The aim is to find the pressure that brings the mean nearest-neighbour distance of BaSn2PbO6 (Pmm2) to 2.164 Å, to within 0.005 Å. Each run is a calculation with PBE+D3(BJ) in SIESTA. Calculations are available only at 0, 4, 8 and 16 GPa.

A first run at 0 GPa yields 2.204 Å. So far the value is too high. It is known that pressure usually brings the atoms closer together, and this points to 4 GPa as the next setting. The calculation there gives 2.188 Å. By a linear estimate from the last two runs, the target lies at about 10.0 GPa. The closest setting that can be used is 8 GPa, and it gives 2.174 Å. That moved toward the target without reaching it. The next run goes further, to 16 GPa, and gives 2.151 Å. Neither 8 GPa nor 16 GPa gives a result within the tolerance, even though they are neighbours and the target of 2.164 Å lies between their results. The closer one is 8 GPa, at 2.174 Å. A straight-line estimate puts the target at about 11.5 GPa.